There are 13 crystals that contain bismuth to choose from. We want one whose effective hole mass is 1.025 mₑ, to within 0.050 mₑ. The effective hole mass is calculated for each candidate in turn, with VASP 6.6.1 at the r2SCAN level.

The band gap of every candidate is already known from earlier calculations. Here they are.

```
candidate          band gap (eV)
Sr6BiSbN2 (Fm-3m)            0.6
Tl3BiSe3 (R3m)               1.2
Ge2Bi2Se5 (Cm)               0.5
Ge2Bi2Te4S (Cm)              0.6
Sr2NbBiO6 (Amm2)             3.6
GaAu2BiO4 (P-3m1)            0.6
Bi2O3 (R-3c)                 2.5
Bi2O3 (P-3m1)                1.5
TaBi2SbO8 (P2/c)             2.9
Al2BiSe4 (P4/nnc)            2.6
Bi4PIO4 (C2/m)               0.7
Tl2SnBiAsS6 (P3)             1.2
LiBiO2 (R-3m)                1.5
```

Earlier results for crystals that contain bismuth show a trend. Those with a larger band gap mostly have a larger effective hole mass. We use this to guide the choice. The first candidate is Bi4PIO4. Its effective hole mass comes out as 0.726 mₑ. The result is below the target. The next candidate should have a larger band gap. We take Tl3BiSe3, whose band gap is 1.2 eV, and get 0.438 mₑ. The result for Tl3BiSe3 moved away from the target, against the rule of thumb. So the band gap is not all that matters. Since the value is too low, we look for a larger band gap. Bi2O3 (R-3c) has 2.5 eV. It gives 1.205 mₑ. Above target. The next choice is Bi2O3 (P-3m1), with a smaller band gap of 1.5 eV. Its result is 1.021 mₑ. The result is close enough to the target. So this crystal is the one we wanted.